### Setting the volume per atom of Sc2InBiN4 (P4/mmm) by biaxial strain in the (001) plane

The aim here is to find the biaxial strain in the (001) plane at which Sc2InBiN4 (P4/mmm) has a volume per atom of 13.225 Å³, give or take 0.030 Å³. Each run uses PET-OMat-S in UPET. Runs can be done only at -2, -1, 0, +1 and +2 %, and at no other settings.

The first run, at 0 %, gives 13.408 Å³. The current value is too high. It is known that stretching a crystal usually gives it more volume, so −2 % is the sensible next setting. It gives 13.069 Å³. The last two runs, joined by a straight line, suggest about −1.1 %. At −1 %, the nearest setting on offer, the result is 13.237 Å³. This result is within tolerance, and the search is done.